Picking a crystal from crystals of space group I-4 by its band gap

This search aims to find which of 17 crystals of space group I-4 reaches a band gap of 0.40 eV, to within 0.10 eV. The calculations use PBEsol in VASP 6.6.1, one crystal after another.

Earlier calculations already provide the volume per atom of each candidate, listed in the table below.

| candidate | volume per atom (Å³) |
|---|---|
| GaCu2BSe4 | 19.0 |
| LaTiSnO6 | 13.4 |
| Li2ZnSiS4 | 19.1 |
| ZnCu2SiTe4 | 26.0 |
| LuHf2TaO8 | 11.2 |
| YNbSi2O8 | 9.9 |
| MgZn4O5 | 11.8 |
| CdGePbTe4 | 35.8 |
| GaCu2BTe4 | 23.9 |
| KLi3H8N4 | 10.4 |
| LiMnPO4 | 12.4 |
| Be2GeSnP4 | 18.4 |
| ZrHfTiSiS8 | 18.7 |
| GaCu2BS4 | 15.9 |
| TlGe2SbN4 | 14.5 |
| CdCu2SnS4 | 20.8 |
| ZrTiGe2O8 | 9.9 |

The choice is guided by a trend seen in earlier results for crystals of space group I-4: those with a larger volume per atom mostly have a smaller band gap. For YNbSi2O8, the first crystal tried, the result is 2.76 eV. That is too high, so the next candidate should have a larger volume per atom: GaCu2BTe4, with 23.9 Å³. It gives 0.75 eV. A straight line through the last two results puts the target at a volume per atom of about 26.3 Å³. Of the crystals left, ZnCu2SiTe4 comes closest with 26.0 Å³, and it gives 0.43 eV. The result sits close enough to the target to settle the matter, and the search ends with this crystal after three runs.